# Finding the pressure at which Al2GaInN4 (P-6m2) reaches a given minimum direct gap

Question: which pressure gives Al2GaInN4 (P-6m2) a minimum direct gap of 2.42 eV, to within 0.01 eV? Runs with VASP 6.6.1 at the r2SCAN level settle it. The possible settings are 0, 2, 4, 6 and 8 GPa, and no others.

The first run, at 0 GPa, gives 2.15 eV. Since the first run was already at an end of the range and came out too low, all remaining settings lie on one side. 4 GPa is next and gives 2.30 eV.

A straight line through the last two runs reaches the target near 7.2 GPa. The nearest available setting, 8 GPa, gives 2.43 eV. That is within tolerance, so no further run is needed. The search took three runs.